### Setting the volume per atom of Zn3Pt3Sb2 (Pmm2) by varying the pressure

Which pressure gives Zn3Pt3Sb2 (Pmm2) a volume per atom of 15.98 Å³, within 0.05 Å³? We address this with PBEsol calculations in VASP. Calculations are available only at 0, 2, 4 and 8 GPa.

We start at 0 GPa. This gives 16.94 Å³. The current result is too high. It is known that pressure lowers the volume per atom. This points to 4 GPa, which yields 16.40 Å³. A linear estimate places the target near 7.1 GPa. The closest available setting is 8 GPa. The run gives 15.96 Å³. It matches 15.98 Å³ within the tolerance. The search ends after three runs.

The runs described above are collected below in the order performed.

\begin{tabular}{lr}
\hline
pressure (GPa) & volume per atom (Å³) \\
\hline
0 & 16.94 \\
4 & 16.40 \\
8 & 15.96 \\
\hline
\end{tabular}